## Reaching a target lattice parameter c in CoPtO2 (R-3m) by adjusting the share of Pt replaced by Cu

We seek the share of Pt replaced by Cu at which CoPtO2 (R-3m) has a lattice parameter c of 17.79 Å, to within 0.03 Å. The answer comes from r2SCAN calculations run in VASP 6.6.1. No settings other than 0, 25, 50, 75 and 100 % can be run.

The search begins at 100 %, which yields 16.92 Å. The opening run, at an outermost setting, returned a value below the target. All remaining candidates lie on one side of it. The search continues with 75 %, which gives 17.29 Å.

A linear estimate from the last two results points to about 41 %. The closest setting that can be used is 50 %. It yields 17.55 Å. A straight line through the last two runs reaches the target at about 27 %. The nearest available setting is 25 %, which gives 17.78 Å. This result is within the tolerance. No further run is needed.